Search over biaxial strain in the (0001) plane for CoRh (R-3m). Target strain normal to the plane: -1.316 % within 0.300 %. Each run is a CHGNet 0.3.0 calculation in the chgnet package. The available settings are -3, -1.5, +1.5 and +3 %. No others can be run.

The first run is at +3 %. It gives -2.686 %.

The result is too low. From physics, a crystal that is stretched in a plane usually gets thinner across it. That points to +1.5 % as the next setting. +1.5 % gives -1.447 %.

Done. +1.5 %, with -1.447 %. Total: two runs.